**Tuning the lattice parameter a of YSb (rock salt) by share of Sb replaced by P**

For YSb (rock salt), the share of Sb replaced by P is sought at which the lattice parameter a equals 6.065 Å within 0.020 Å. All runs use PBEsol in VASP 6.6.1. Of all possible settings, only 0, 25, 50, 75 and 100 % are covered by calculations.

The search begins at 75 %, with a result of 5.747 Å.

Since one run cannot show the direction, a second is made at 100 % after this low value. It returns 5.603 Å.

A straight line through the last two runs reaches the target at about 20 %. The nearest available setting is 25 %, which gives 6.005 Å.

The direction was right but the step too small. At 0 %, further on, the result is 6.119 Å.

Settings 0 % and 25 % sit next to each other, and their results enclose 6.065 Å without either falling within the tolerance. Closest is 0 %, giving 6.119 Å. A linear estimate puts the target at about 12 %.